The goal is a uniaxial stress of -0.91 GPa for Zr3TaAl2C2 (P3m1), within 0.20 GPa. We look for the strain along [0001] under uniaxial stress that gives it. The runs use CHGNet 0.3.0 in the chgnet package. There are runs at -1.5, -0.75, +0.75 and +1.5 %. Those are the only settings we can use.

The first run is at -1.5 %. It gives -1.60 GPa.

Right now we are too low. From physics, more stretching needs more tensile stress. So the next run should use +0.75 %. That run gives 0.78 GPa.

A linear estimate from the last two points puts the target near -0.85 %. We run at -0.75 %, the closest available setting. That gives -0.79 GPa.

That result falls inside the tolerance. The search ends here, with three runs in total.